A minimum direct gap of 0.22 eV, within 0.01 eV, was sought for Cd3As2 (P4_2/nmc) by varying the biaxial strain in the (001) plane. All runs were performed with HSE03 in VASP. The geometries were taken from an earlier relaxation with PBEsol. The settings available for the runs are limited to -0.5, 0, +0.5 and +1 %.

The first run, at 0 %, gave 0.27 eV.

The result exceeds the target. Since one run cannot indicate the direction, a further run was made at -0.5 %, which yielded 0.22 eV. The target of 0.22 eV was thus met within the tolerance, and no further runs were made.